The elastic constant C13 of crystals of space group I4/mmm that contain ruthenium: a targeted screening

Among 11 crystals of space group I4/mmm that contain ruthenium, we seek one whose elastic constant C13 equals 125.51 GPa within 4.00 GPa, evaluating the candidates one after another with r2SCAN in the unnamed plane-wave code.

The table below gives the formation energy of each candidate, taken from earlier calculations.

```
candidate   formation energy (eV/atom)
Al4Co2AgRu                      -0.438
PtRhRu2                          0.052
Zr3RuN4                         -1.352
Ru2Ge3                           0.001
Ta2CuRu                         -0.092
Nb2CuRu                         -0.078
Al4Co2CuRu                      -0.531
Ru8W                             0.100
Ti3Ru2                          -0.700
CuRuW2                           0.258
ThRu2Ge2                        -0.747
```

The choice of candidates was guided by earlier results for crystals of space group I4/mmm that contain ruthenium, in which a higher formation energy mostly came with a higher elastic constant C13.

We begin with Nb2CuRu, which gives 177.72 GPa. To bring the result down, we choose a crystal with a lower formation energy, Al4Co2CuRu at -0.531 eV/atom, which gives 144.50 GPa. Following a linear estimate of about -0.790 eV/atom for the formation energy, we choose ThRu2Ge2, the closest remaining candidate at -0.747 eV/atom, and obtain 105.59 GPa. The straight line through the last two points reaches the target at a formation energy near -0.636 eV/atom, and Ti3Ru2, whose formation energy of -0.700 eV/atom is closest among those left, yields 111.96 GPa. Taken together, the results so far and the rule that guided the search place the wanted crystal at a formation energy between -0.700 eV/atom and -0.531 eV/atom, yet none of the candidates still untried falls in that interval. The closest result came from Ti3Ru2, at 111.96 GPa, and the search ends here after four runs.